An electron affinity of 2.7 eV, within 0.2 eV, is sought among 11 films with (010) faces. The electron affinity of each candidate is obtained separately from an r2SCAN calculation in GPAW 26.7.0. Values of the band gap from earlier calculations are available for all candidates and are shown below.

```json
[
  {"candidate": "Cd5HgS6(010)", "crystal structure": "Cm", "film": "18.9 Å", "band gap (eV)": 1.48},
  {"candidate": "Ca2Ge(010)", "crystal structure": "Pnma", "film": "9.6 Å", "band gap (eV)": 0.30},
  {"candidate": "CaF2(010)", "crystal structure": "Pmc2_1", "film": "8.3 Å", "band gap (eV)": 6.43},
  {"candidate": "Ge2SnN4(010)", "crystal structure": "P2_1/m", "film": "6.4 Å", "band gap (eV)": 0.95},
  {"candidate": "HfGeO4(010)", "crystal structure": "Cmmm", "film": "13.3 Å", "band gap (eV)": 1.94},
  {"candidate": "CaH2(010)", "crystal structure": "Pnma", "film": "5.4 Å", "band gap (eV)": 3.88},
  {"candidate": "YScO3(010)", "crystal structure": "P2_1/m", "film": "7.5 Å", "band gap (eV)": 3.83},
  {"candidate": "CuAgS(010)", "crystal structure": "Pnma", "film": "5.9 Å", "band gap (eV)": 1.74},
  {"candidate": "AlIn2SbP2(010)", "crystal structure": "Imm2", "film": "4.3 Å", "band gap (eV)": 1.25},
  {"candidate": "SiGe(010)", "crystal structure": "Cm", "film": "3.9 Å, H-capped", "band gap (eV)": 2.30},
  {"candidate": "V2O5(010)", "crystal structure": "Pmmn", "film": "11.6 Å", "band gap (eV)": 1.44}
]
```

Earlier results for films with (010) faces show that those with a larger band gap mostly have a smaller electron affinity, and this guides the choice of candidates.

The first candidate is Ge2SnN4(010), with a calculated electron affinity of 5.3 eV. That is too high, so a crystal with a larger band gap is chosen next: YScO3(010), whose band gap is 3.83 eV. It gives 1.2 eV. The last two results, taken on a straight line, point to a band gap of about 2.78 eV, so SiGe(010) is chosen, whose band gap of 2.30 eV is closest among those left. It gives 2.8 eV. This meets the target of 2.7 eV within the tolerance, so this crystal is the match, after three runs.